## A chosen minimum optical phonon frequency sought among crystals of two elements

Target: a minimum optical phonon frequency of 920.1 cm⁻¹ within 7.0 cm⁻¹, among 11 crystals of two elements. Each candidate is calculated in turn with r2SCAN in VASP.

Below are the volumes per atom of all candidates, as calculated earlier.

```
candidate,volume per atom (Å³)
VW (Cmmm),14.656
BiP (R3m),26.129
ErH2 (fluorite),11.443
Ga2Pd (antifluorite),17.296
GeSn (wurtzite),28.735
SiSn2 (P3m1),29.805
CdAg (Fd-3m),18.878
Al2In (CdI2 type),19.462
ZrAu2 (I4/mmm),18.755
AlNi (Pmmn),11.861
Rh3Si2 (P-3m1),13.816
```

For crystals of two elements, earlier results link a larger volume per atom mostly to a lower minimum optical phonon frequency. The choice of candidates follows this. Candidate 1 is Rh3Si2, with a minimum optical phonon frequency of 176.1 cm⁻¹. Since the target is undershot, the next candidate is ErH2, whose volume per atom is smaller at 11.443 Å³, and it returns 922.6 cm⁻¹. Close enough to 920.1 cm⁻¹, so this is the crystal sought.